### Screening of crystals of the Cu3Au type for a target Debye temperature

We searched 8 crystals of the Cu3Au type for a crystal whose Debye temperature equals 497 K to within 10 K, calculating one candidate at a time with PBEsol in GPAW 26.7.0. The mean atomic mass was already known for every candidate and is listed below.

| candidate | mean atomic mass (u) |
|---|---|
| TiNi3 | 56 |
| Ag3As | 100 |
| CeSn3 | 124 |
| AgMo3 | 99 |
| ZrIn3 | 109 |
| Co3Ir | 92 |
| AlNi3 | 51 |
| Zn3Pb | 101 |

Earlier results for crystals of the Cu3Au type had shown a tendency for those with a higher mean atomic mass to have a lower Debye temperature, and the search made use of this.

1. Starting with CeSn3, we obtained 248 K.
2. The result was too low, so a crystal with a lower mean atomic mass was chosen next: Co3Ir, with a mean atomic mass of 92 u. It gave 492 K.

This value agreed with the target of 497 K within the tolerance, and the crystal was taken as the one sought.